# Finding a crystal with a given effective electron mass among crystals of space group Fm-3m

The aim is to identify, among 10 crystals of space group Fm-3m, one with an effective electron mass of 2.611 mₑ (within 0.010 mₑ), calculating candidates one after another with LDA in SIESTA 5.4.2. Each candidate's band gap has been obtained in earlier calculations. The values are summarised in the following table.

```
candidate   band gap (eV)
Rb2NbSbO6            1.70
TiSnPb2O6            2.57
Ca2ScTaO6            3.05
Cs2AgBiBr6           1.00
Ba2TiPbO6            1.42
Cs2CdHgCl6           0.57
Cs2NbSbO6            1.04
CaLi6Cl8             6.17
Li6CdCl8             4.11
KBa2BrO6             1.39
```

Since, for crystals of space group Fm-3m, a larger band gap has mostly been found together with a larger effective electron mass, this trend served as a guide for the choice.

Calculation starts with Rb2NbSbO6, which gives 0.331 mₑ. Below target. Next is CaLi6Cl8, chosen for its larger band gap (6.17 eV), with the result 2.614 mₑ. This matches 2.611 mₑ within the tolerance, and the search ends with this crystal.